To find the biaxial strain in the (110) plane that gives NaBr (rock salt) a volume per atom of 26.197 Å³ within 0.030 Å³, I ran a series of r2SCAN calculations with GPAW. Only a fixed set of settings could be run, namely -1.5, -1, -0.5 and 0 %.

My first calculation was made at 0 % and gave 26.359 Å³. It is known that stretching a crystal usually gives it more volume. Because the current value was too high, this pointed to -1 % as the next setting, and the run there gave 26.022 Å³. The last two runs, joined by a straight line, point to about -0.48 %. I therefore calculated at -0.5 % and obtained 26.190 Å³. The result meets the target of 26.197 Å³ within the tolerance, which ended the search after three runs.